Which of 11 crystals of space group R-3c comes to a formation energy of -0.5558 eV/atom, within 0.1000 eV/atom? Calculations with LDA in GPAW, made one candidate at a time, answer this.

The volume per atom of each candidate is known from earlier calculations and is listed in the following table.

```
candidate	volume per atom (Å³)
Li2Cl3	17.3
Au2Cl3	21.4
YCoO3	9.7
Cu2Cl3	16.9
Ag2Cl3	20.9
YAlO3	9.8
Al5W	14.8
Ga2O3	9.7
NbAl5	15.7
Al2O3	8.4
TiAl5	15.6
```

Earlier results for crystals of space group R-3c show that those with a larger volume per atom mostly have a higher formation energy, and I used this to guide the choice.

A first calculation for Au2Cl3 gave -0.1699 eV/atom. With the result too high, a smaller volume per atom was called for, and Ag2Cl3 (20.9 Å³) came next, giving -0.5394 eV/atom. Its value matches the target of -0.5558 eV/atom within the tolerance, so this is the crystal I was looking for.